We look for the biaxial strain in the (001) plane that gives PdRuGe (P4/nmm) a volume per atom of 15.380 Å³, to within 0.030 Å³, using PET-OMat-S in UPET. We can run the calculations only at -1.5, 0, +1.5 and +3 %.

We start at 0 % and get 15.550 Å³. We know that stretching a crystal usually gives it more volume. With the value too high, the next setting is -1.5 %, and it returns 15.386 Å³. This meets the target of 15.380 Å³, so no further runs are needed.